The candidates are 8 crystals that contain sulfur, and the target is an effective hole mass of 0.449 mₑ, within 0.020 mₑ. Calculations with PBEsol+D3(BJ) in Quantum ESPRESSO 7.5 treat them one at a time. Geometries come from a separate, earlier relaxation with PBEsol.

For each candidate, the band gap is known from earlier calculations and appears in the following table.

| candidate | band gap (eV) |
|---|---|
| Mg4Te2SeS (Cm) | 1.8 |
| La8Se7SO4 (P1) | 2.0 |
| Mg8SeS7 (P3m1) | 2.7 |
| Mg6ZnS7 (R-3m) | 1.8 |
| MgCd3Se2S2 (Cmm2) | 1.2 |
| KLaS2 (R-3m) | 2.5 |
| Mg6TeSeS4 (P3m1) | 1.1 |
| ZnCd3Se2S2 (Cmm2) | 0.8 |

Within crystals that contain sulfur, those with a larger band gap have mostly shown a larger effective hole mass in earlier results, and the selection follows this rule.

Mg4Te2SeS comes first and gives 0.554 mₑ. The next candidate, Mg6TeSeS4, has a smaller band gap of 1.1 eV, chosen because the last result was too high. Its result is 0.445 mₑ. The target of 0.449 mₑ is met by Mg6TeSeS4, at 0.445 mₑ, after two runs.